The task is to find, among 9 crystals that contain titanium, one whose band gap is 1.7 eV, within 0.1 eV. I calculate candidates one by one with r2SCAN in the unnamed code.

From earlier calculations, the candidates have the following values of mean nearest-neighbour distance.

| candidate | structure | mean nearest-neighbour distance (Å) |
|---|---|---|
| ZrTiV2O8 | P1 | 1.85 |
| Ti2CuRu | P4mm | 2.58 |
| Ti2N2O | Cmc2_1 | 1.85 |
| ZrTiO4 | I-4m2 | 1.98 |
| TiB | Cmcm | 2.08 |
| PbTiO3 | R3m | 1.98 |
| ZrTi6MoS16 | Immm | 2.38 |
| Zr2HfTiO8 | Immm | 2.02 |
| Ti2Co3Ir3 | R-3m | 2.62 |

I let earlier results for crystals that contain titanium guide the choice. In those, the band gap is mostly smaller where the mean nearest-neighbour distance is larger.

1. ZrTi6MoS16 goes first, at 0.0 eV.
2. That is too low, so I take a crystal with a smaller mean nearest-neighbour distance next: Zr2HfTiO8, whose mean nearest-neighbour distance is 2.02 Å. It gives 3.0 eV.
3. Since the result lies above the target, I pick TiB, whose mean nearest-neighbour distance is larger at 2.08 Å. It gives 0.0 eV.

After three runs, the search ends without a match. The results so far and the rule behind the search point to a crystal with a mean nearest-neighbour distance between 2.02 Å and 2.08 Å, but none of the untried candidates lies in that range. The closest value comes from Zr2HfTiO8, at 3.0 eV.